### Screening crystals of space group Pmmm for a target Fermi velocity

Among 12 crystals of space group Pmmm, we look for one with a Fermi velocity within 0.060 ×10⁵ m/s of 3.865 ×10⁵ m/s. Calculations with PBE in GPAW are run for one candidate at a time. The volume per atom of the candidates, from earlier calculations, is as follows.

```
candidate  volume per atom (Å³)
TiAlCoMo                  14.07
CaCuSO                    16.83
MnCoNiPd                  12.70
MnRu3                     13.34
CuRh3                     13.73
Ni3Cu                     11.14
Fe2NiPt                   12.78
TaCoRhRu                  13.95
CoCuPt2                   13.74
TiNbAl2                   16.49
Co2NiPt                   12.31
MnPdPtRu                  14.42
```

For crystals of space group Pmmm, earlier results show that volume per atom and Fermi velocity mostly rise together: a larger volume per atom usually means a higher Fermi velocity. The choice follows from this.

First, MnPdPtRu is calculated. The result is 3.307 ×10⁵ m/s. To bring the value up, we pick a crystal whose volume per atom is larger: TiNbAl2, at 16.49 Å³. The result is 3.829 ×10⁵ m/s. Its value matches the target of 3.865 ×10⁵ m/s within the tolerance, and the search stops after two runs.